The task is to find, among 13 films that contain carbon, one whose ionisation energy equals 4.522 eV within 0.070 eV. Calculations with PBE in Quantum ESPRESSO are done one candidate at a time.

The table below gives the mean nearest-neighbour distance of each candidate, taken from earlier calculations.

```
candidate       crystal structure    film  mean nearest-neighbour distance (Å)
SnGeSiC(11-20)               P3m1   7.5 Å                                 2.06
LiBC5(010)                   Amm2  11.5 Å                                 1.53
HfSiC2(11-20)                 R3m   8.3 Å                                 1.94
Si5PbC6(10-10)               P31m   4.8 Å                                 1.84
SrCo2SeC(100)                I4mm   7.2 Å                                 2.14
LiBC(11-20)              P6_3/mmc   5.5 Å                                 1.71
Cs2PdC2(11-20)              P-3m1   8.6 Å                                 2.16
NbSiC2(11-20)                 R3m   6.4 Å                                 1.90
TiSiC2(10-10)              P6_3mc  11.2 Å                                 1.91
SiCO4(010)                     Cc   7.8 Å                                 1.41
Li2CN2(100)                I4/mmm   3.7 Å                                 1.54
Na4ZrCO6(100)                  C2   9.3 Å                                 1.83
Si4GeC3(010)                   Cm   6.4 Å                                 1.90
```

For films that contain carbon, earlier results indicate that the mean nearest-neighbour distance and the ionisation energy tend to move in opposite directions. This informs which candidate to try. A first calculation, for SrCo2SeC(100), gives an ionisation energy of 3.793 eV. The value is too low. A smaller mean nearest-neighbour distance is called for, so SnGeSiC(11-20) comes next (2.06 Å). The result is 4.553 eV. This is the crystal we were looking for.